Out of 11 crystals that contain lithium, I looked for one with a density of 7.3 g/cm³, within 0.2 g/cm³. Each candidate was calculated in turn using PBE in VASP.

For each candidate, the known mean atomic mass is shown in the table below.

```
candidate,structure,mean atomic mass (u)
LiPb,CsCl type,107
LiV2AgO4,P2/m,35
Li8IrO6,P6_3cm,23
LiAuS2,C2/c,67
Li4MgHg3,Im-3m,82
Li4In2SnPb,R-3m,73
Li3PSeS3,Aem2,28
Li2MoSnO6,R3,32
Li2Cd4AuPt,R3m,107
KLiZrN2,P-4m2,33
Li6AsP,P-6m2,18
```

The choice of candidates was guided by earlier results for crystals that contain lithium, in which a higher mean atomic mass is mostly accompanied by a higher density.

For the first candidate, Li2Cd4AuPt, the density is 9.7 g/cm³. The value is above the target, so the next candidate has a lower mean atomic mass. This is Li4In2SnPb (73 u), which gives 5.9 g/cm³. Based on a straight line through the last two results, the mean atomic mass needed is about 86 u. The closest remaining candidate is Li4MgHg3 (82 u), giving 7.4 g/cm³. Since this is within the tolerance, the search ended here with the crystal that was being looked for, having needed three runs.